Crystals that contain lithium: search for a crystal with the required band gap

This record covers a search among 9 crystals that contain lithium for a band gap of 2.99 eV within 0.20 eV. The band gap of each candidate was calculated individually, using mBJ in VASP 6.6.1. The crystal structures had been relaxed with HSE06 beforehand.

For all candidates, the mean atomic mass was available beforehand, as listed below.

| candidate | mean atomic mass (u) |
|---|---|
| LiAl2AgSe4 (I-4) | 60.58 |
| LiAl2AgS4 (I-4) | 37.13 |
| LiAl2AgTe4 (I-4) | 84.90 |
| Li8ZrSnO8 (Amm2) | 21.86 |
| Li8TiSnO8 (Amm2) | 19.45 |
| NaLiCO3 (P6_3/mmc) | 14.99 |
| Li8GeSnO8 (Amm2) | 20.83 |
| Li8SiSnO8 (Amm2) | 18.35 |
| NaLi3C2O6 (P-3m1) | 13.65 |

The candidates were ordered using a trend found in earlier results for crystals that contain lithium: those with a higher mean atomic mass mostly had a smaller band gap.

1. The initial candidate, Li8SiSnO8, yielded a band gap of 5.35 eV.
2. Too high. The next candidate, LiAl2AgSe4, had a higher mean atomic mass (60.58 u) and gave 3.02 eV.

The requirement was met, and no further crystals were examined.